At which pressure would the lattice parameter c of TiTaMo6 (P4/mmm) come to 6.341 Å, within 0.003 Å? We answered this with EAM runs in LAMMPS. Runs were possible only at 0, 1.5, 3 and 6 GPa.

We started at 6 GPa, which gave 6.292 Å. Because pressure usually shortens the lattice parameters, and the value so far was too low, we moved to 1.5 GPa. It gave 6.330 Å. A straight line through the last two runs reached the target at about 0.2 GPa. The nearest available setting was 0 GPa, which gave 6.343 Å. That result lay close enough to the target of 6.341 Å, so no further runs were made.